At which biaxial strain in the (0001) plane does V2SeS3 (P-6m2) attain a maximum atomic spin moment of 0.85 μB (tolerance 0.01 μB)? This is addressed with PBE+D3(BJ) calculations performed in GPAW. Calculations are available only at the following settings: -1.5, 0, +1.5 and +3 %.

At 0 %, the initial calculation yields 0.73 μB.

The value falls short of the target, and the direction of change is not yet known. A run at +3 % gives 0.84 μB.

This agrees with the target within the tolerance. The search ends after two runs.